At what pressure does the density of K2S (antifluorite) reach 2.21 g/cm³, to within 0.02 g/cm³? We answer this with calculations using PET-MAD-S 1.6 in UPET 0.3.1. The setting cannot be varied freely here, because results can be obtained at 0, 1.5, 3 and 6 GPa and at no other values.

The first run, at 0 GPa, gives 1.82 g/cm³.

So far the value is too low. Since pressure raises the density, the next setting should lie on the side that corrects this, and we therefore try 3 GPa, which gives 2.04 g/cm³.

If the last two results are joined by a straight line, the target falls at about 5.3 GPa. We calculate at 6 GPa, the available setting nearest to it, and get 2.20 g/cm³.

This falls within the tolerance, and with it the search ends after three runs in all.